Using PET-OMAD-S in UPET 0.3.1, we search for the pressure at which OsO2 (rutile) has an elastic constant C13 of 226 GPa, to within 1 GPa. Calculations are available only at 0, 2.5, 5 and 7.5 GPa.

The first run, at 0 GPa, gives 218 GPa. At the extreme setting the first result was too low, which leaves settings on one side only. The next run, at 2.5 GPa, gave 225 GPa. The target of 226 GPa is thus met within the tolerance, and the search stops here.